The question addressed here is which of 12 crystals of four elements has a formation energy of -1.96 eV/atom, within 0.09 eV/atom. The formation energy is calculated with r2SCAN in VASP, one candidate at a time.

The volume per atom of each candidate is known from earlier calculations and is listed below.

| candidate | structure | volume per atom (Å³) |
|---|---|---|
| ZrHfTi2N4 | P4/mmm | 10.8 |
| Sr2MgTeO6 | P4/mmm | 12.9 |
| Ba2TaGaO6 | Fm-3m | 13.1 |
| BaZrNi2Sb2 | R3m | 23.7 |
| In6Sb2P3N | P3m1 | 26.8 |
| TaNb3P2N2 | Pm | 13.5 |
| Al4Ni2Ru2Mo | P3m1 | 15.5 |
| ZrHfTi2N4 | P4mm | 10.8 |
| Ti4Ni3PtSi4 | Pm | 13.4 |
| Be3HgSe2S2 | Pmm2 | 18.4 |
| AlGa3SbAs3 | Pmm2 | 24.2 |
| KScSn2O6 | Pmm2 | 13.6 |

For crystals of four elements, earlier results indicate that the formation energy is mostly higher where the volume per atom is larger. The choice of the next candidate follows this.

A first calculation for TaNb3P2N2 yields -1.06 eV/atom. Since the value is too high, a candidate with a smaller volume per atom follows, namely ZrHfTi2N4 (P4mm) with 10.8 Å³. The calculation gives -1.95 eV/atom. This crystal is therefore the one sought, and the search ends.